Calculations with PBE in the unnamed plane-wave code are used to search 10 crystals that contain zinc for one whose band gap comes to 1.345 eV, allowing a deviation of 0.060 eV, with one candidate calculated at a time. The table below lists the candidates together with their mean atomic mass, which is already known.

```
candidate       structure  mean atomic mass (u)
Zn2Hg2SeS3            R3m                    88
ZnHg2Te3             Imm2                   142
ZnBeTeSe             P3m1                    70
MgZn3Cd2Hg2Se8         Cm                    92
TaZn2Ru           Heusler                   103
ZnHgSiSe4             I-4                    87
ZnInCuSb2            Pmmm                    97
ZnAgPt2            P4/mmm                   141
ZnSnBi2O6              Cm                    70
Ca2ZnCdO4              Cm                    40
```

The choice of candidates is guided by earlier results for crystals that contain zinc, in which the band gap is mostly smaller where the mean atomic mass is higher.

The first candidate is TaZn2Ru, and its band gap is calculated to be 0.000 eV. The result lies below the target, so the next candidate should have a lower mean atomic mass. This is ZnBeTeSe, whose mean atomic mass is 70 u, and it yields 1.308 eV. With this result, the crystal in question is identified as the one that was sought, after two runs in total.